Problem: which of 12 sheets that contain sulfur has an electron affinity of 5.83 eV, within 0.08 eV? The electron affinity is calculated with PBE in the unnamed plane-wave code, one candidate at a time. The table gives the band gap of the candidates, taken from earlier calculations.

| candidate | band gap (eV) |
|---|---|
| ZrSn3SeS7 | 0.635 |
| ZnAu2SiS4 | 1.673 |
| Hf4Se7S | 0.638 |
| TiW2Se5S | 0.474 |
| MgSnP2S6 | 1.925 |
| Mo3Se2S4 | 1.582 |
| GaIn3Te2SeS | 1.273 |
| GeSeS | 0.000 |
| Bi4Te3S3 | 0.923 |
| HfSn2SeS5 | 0.578 |
| Hf2SeS3 | 0.927 |
| Zr3HfS8 | 1.179 |

Among sheets that contain sulfur, a larger band gap has mostly gone with a smaller electron affinity in earlier results. The search uses this as a guide.

Zr3HfS8 is calculated first and gives 5.27 eV. Since the value is below the target, we move to a smaller band gap and take ZrSn3SeS7, whose band gap is 0.635 eV. The result is 5.88 eV. The tolerance is met, and the search ends with this crystal.